# Finding a crystal with a chosen minimum direct gap among crystals of space group R3

We search 10 crystals of space group R3 for a minimum direct gap of 4.16 eV, within 0.10 eV. Each candidate needs its own calculation. These use LDA in CP2K. These calculations start from structures relaxed with PBE.

The following table gives the known mean atomic mass of every candidate.

| candidate | mean atomic mass (u) |
|---|---|
| ScAl3O6 | 22.2 |
| LaSc2AlO6 | 35.2 |
| AlGa2InO6 | 37.7 |
| Sc2AlGaO6 | 28.3 |
| Al3GaO6 | 24.7 |
| LaFe2BiO6 | 55.6 |
| Sc3GaO6 | 30.1 |
| ZnCdSn2O6 | 51.1 |
| ScGa3O6 | 35.0 |
| ScIn3O6 | 48.5 |

We know something about crystals of space group R3 from earlier results. When their mean atomic mass rises, their minimum direct gap mostly falls. So a candidate with a higher mean atomic mass likely has a smaller minimum direct gap.

ScGa3O6 is calculated first. Its minimum direct gap is 3.01 eV.

Too low. We move to a lower mean atomic mass and choose Al3GaO6 (24.7 u). The result is 4.43 eV.

Draw a straight line through the last two points. It meets the target at a mean atomic mass of about 26.7 u. We take Sc2AlGaO6, with 28.3 u, which gives 4.36 eV.

We are above the target. Next is Sc3GaO6, with a higher mean atomic mass of 30.1 u. Its result is 4.19 eV.

The result is close enough to the target. This crystal is the answer.